Strain along [0001] under uniaxial stress and the minimum optical phonon frequency of ScTlSe2 (R-3m)

Calculations with PET-OMat-S in UPET 0.3.1 are used to identify the strain along [0001] under uniaxial stress that brings the minimum optical phonon frequency of ScTlSe2 (R-3m) to 49.4 cm⁻¹, within 0.5 cm⁻¹. For this purpose, computations are limited to the values -3.6, -2.4, -1.2 and 0 %.

The starting point is -1.2 %, which gives 45.5 cm⁻¹. The value falls short of the target, but one run gives no indication of the direction to take. A second run at -3.6 % gives 50.6 cm⁻¹.

The target lies between the results at -3.6 % and -1.2 %. The next run is therefore made at -2.4 %, between these two settings, and gives 48.3 cm⁻¹. Between the neighbouring settings -3.6 % and -2.4 % the computed value passes through the target of 49.4 cm⁻¹, but neither calculation comes within the tolerance. The best available result is that of -2.4 %, at 48.3 cm⁻¹, while a linear estimate between the two places the target near -3.0 %.